Finding the right biaxial strain in the (100) plane for the minimum direct gap of MgSiO3 (C2/m)

The question was at which biaxial strain in the (100) plane the minimum direct gap of MgSiO3 (C2/m) reaches 7.5 eV, to within 0.1 eV. I've tried to answer it with PBE0@PBE calculations in GPAW 26.7.0. The crystal structures themselves come from an earlier relaxation with LDA. The calculations can only be run at -3, -1.5, 0, +1.5 and +3 %.

To begin with I did a run at −1.5 % and got 8.0 eV.
Too high, then, though from one point there's no telling which way to go. I therefore did a second run at 0 %, which came out at 7.8 eV.
That was the right direction but not far enough. Continuing to +1.5 % gave 7.6 eV.
That falls within the tolerance, so no further runs were needed.